The question here is at which strain along [001] under uniaxial stress the band gap of Al2InSbAs2 (Imm2) reaches 0.51 eV, within 0.01 eV. We answer it with PBEsol calculations in GPAW. Structural relaxation was done in a separate step with r2SCAN, ahead of these calculations. Runs can be done at -3, -2, -1 and 0 %, but not at any setting in between or beyond.

At 0 %, the first result is 0.41 eV. Starting at one end of the range gave a value below what we want. From here the search can only go one way, so we try -1 %. The result is 0.45 eV. That moved in the right direction without getting there, so we go on to -3 % and get 0.51 eV. That falls close enough to 0.51 eV, and the search is done.